### Adjusting pressure to reach a target maximum zone-centre phonon frequency without LO shift for SrTiO3 (cubic perovskite)

I want the pressure that brings the maximum zone-centre phonon frequency without LO shift of SrTiO3 (cubic perovskite) to 571 cm⁻¹, within 4 cm⁻¹, and I find it through r2SCAN calculations in VASP. Only the following settings can be used for a run: 0, 4, 8, 12 and 16 GPa.

The run at 12 GPa comes first and gives 614 cm⁻¹.

The value is above the target. With a single run I cannot tell which direction lowers it, so I try 4 GPa next and get 569 cm⁻¹.

With that, the target is met and no further runs are needed.